### Pressure required for a target volume per atom in HfSiC2 (P6_3mc)

We want to find the pressure that brings the volume per atom of HfSiC2 (P6_3mc) to 12.961 Å³, within 0.030 Å³. The volume per atom is calculated with PBEsol, using Quantum ESPRESSO. Only the settings 0, 2.5, 5, 7.5 and 10 GPa can be used for the calculations.

The search begins at 5 GPa. The result is 12.624 Å³. With the result too low, the choice of the next setting follows from the fact that pressure lowers the volume per atom. Running 2.5 GPa gives 12.794 Å³. A straight line through the last two runs reaches the target at about 0.0 GPa. The nearest available setting is 0 GPa, which gives 12.975 Å³. This is within the tolerance, so the search ends here after three runs.